**Tuning the lattice parameter c of Mg2Cd2TeS3 (Pmmm) by pressure**

At which pressure does the lattice parameter c of Mg2Cd2TeS3 (Pmmm) come to 7.75 Å, to within 0.01 Å? Calculations with r2SCAN+D4 in VASP are used to find out. Permitted settings for the runs: 0, 2, 4 and 8 GPa.

The search starts at 0 GPa, with a result of 7.81 Å.

The last value is too high. Because pressure usually shortens the lattice parameters, the search moves to 2 GPa. The result there is 7.75 Å.

The result is within the tolerance, so no further runs are needed. Total: two runs.